Search among crystals that contain niobium for a specified value of the density

The task is to identify which of 13 crystals that contain niobium has a density of 4.70 g/cm³ within 0.40 g/cm³. Candidates are calculated one after another with r2SCAN-L, using VASP. Known values of the mean atomic mass are collected for every candidate in the table below.

```
candidate     structure  mean atomic mass (u)
NbSi2              Cmcm                    50
NbN           NiAs type                    53
Li3NbO4           I-42m                    22
Nb3Pt             Pm-3n                   118
NbPt               Pmma                   144
TiNb2Si2         P4/mbm                    58
TiNbC2             R-3m                    41
ScNbC2             R-3m                    40
NbPt          CsCl type                   144
NbInPt     half-Heusler                   134
TaNbN            P4/nmm                    96
ScNbO4             P2/c                    34
TaNb3C4           Pm-3m                    63
```

The choice of the next candidate was guided by earlier results for crystals that contain niobium, according to which the density mostly rises with the mean atomic mass. The first candidate is Li3NbO4, for which a density of 3.29 g/cm³ is obtained. Since the value is too low, the search moves to a higher mean atomic mass. For ScNbC2, with 40 u, 5.71 g/cm³ is obtained. Based on a straight line through the last two values, the target lies at a mean atomic mass of approximately 32 u. The closest candidate not yet calculated is ScNbO4, at 34 u, and its result is 4.78 g/cm³. This is within the tolerance of the target, 4.70 g/cm³, and this crystal is therefore identified as the one sought. The search ended after three runs.